Biaxial strain in the (100) plane as a means of setting the volume per atom of Al5InN6 (Cm)

For Al5InN6 (Cm), the question is which biaxial strain in the (100) plane brings the volume per atom to 11.00 Å³, within 0.03 Å³. This is answered by calculations with r2SCAN in VASP 6.6.1. Runs are limited to -1.2, 0, +1.2 and +2.4 %, and no intermediate settings are available.

The first run, at 0 %, gives 11.17 Å³.

Physically, stretching a crystal usually gives it more volume. As the value so far is too high, the next run was made with -1.2 %, which yields 11.01 Å³.

This lies within the tolerance, and the search is complete after two runs in total.